The question is at which share of S replaced by P the lattice parameter a of TaAgS3 (Cmcm) reaches 3.3837 Å, within 0.0020 Å. Calculations with PET-OMat-S in UPET answer it. Only the settings 0, 5.56, 8.33 and 16.67 % are available for runs.

The first run is made at 0 %. It gives 3.3886 Å.

Step one took the extreme setting. The value came out too high. This leaves settings on a single side. 8.33 % is chosen next. The result is 3.3826 Å.

With 3.3826 Å, the run at 8.33 % matches the target of 3.3837 Å. No further runs are needed.

The exact target of 3.3837 Å corresponds to about 6.80 %. This follows from interpolation between runs.